Our question is simple to state: what pressure brings the change in volume per atom of Ba2CuAuAs2 (P-6m2) to -4.2 %, to within 0.6 %? Calculations with r2SCAN in VASP 6.6.1 will tell us. Runs are available at 2, 4, 6 and 8 GPa and at no other settings.

To begin, we try 2 GPa. The result is -3.2 %.

The value from the first run, made at the end of the range, is too high. The remaining settings all lie on one side, so 6 GPa comes next. It yields -8.4 %.

Now the target is bracketed by 2 GPa and 6 GPa. A run at 4 GPa, between the two, gives -6.0 %.

No setting reaches the target within the tolerance. The target of -4.2 % lies between the results for the neighbouring settings 2 GPa and 4 GPa, but neither result is close enough. The closest is 2 GPa, with -3.2 %. A straight line between the two results reaches the target at about 2.7 GPa.